The aim was to find, among 10 crystals that contain mercury, a crystal whose minimum direct gap equals 0.54 eV to within 0.07 eV. Each candidate was calculated in turn using HSEsol in VASP 6.6.1. The structures were not relaxed in this step but had already been optimised with PBE. The mean atomic mass of every candidate is known in advance and is given in the following table.

```
candidate   structure  mean atomic mass (u)
HgZnTe2          P3m1                130.29
CaHgGeSe3         P-6                 91.70
CdHgTeSe         P3m1                129.89
Zn2HgSeS2        P3m1                 79.07
SrHgPCl          Pmm2                 88.66
CdHgTeSe          R3m                129.89
LiCuHgI4         P222                111.24
Cd2HgTe2Se      I-4m2                126.60
KCuHgI4          P222                115.83
HgCdTe2        P6_3mc                142.05
```

For crystals that contain mercury, previous calculations indicate that those with a higher mean atomic mass mostly have a smaller minimum direct gap, and the next candidate was chosen on this basis.

1. For the first candidate, KCuHgI4, the calculation gave 2.05 eV.
2. To lower the value, a candidate with a higher mean atomic mass was selected. HgCdTe2, with 142.05 u, gave 0.36 eV.
3. To raise the value, a candidate with a lower mean atomic mass was selected. HgZnTe2, with 130.29 u, gave 0.51 eV.

This crystal thus satisfies the target of 0.54 eV and concludes the search.